For LaMnSi2 (Cmcm), the biaxial strain in the (010) plane is to be found at which the volume per atom equals 18.366 Å³ to within 0.040 Å³. The question is answered by calculations with PBEsol, using the unnamed plane-wave code. No settings other than -2, -1, 0, +1 and +2 % were considered in the calculations.

The first run, at 0 %, gives 17.949 Å³. The next run used +1 %, which gave 18.167 Å³. This setting was chosen on the side indicated by physics, since stretching a crystal usually gives it more volume and the preceding value was too low. By a linear estimate from the last two runs, the target lies at about +1.9 %. The run is made at the nearest available setting, +2 %, and gives 18.386 Å³. The target 18.366 Å³ is thereby reached within the tolerance, and no further runs were made.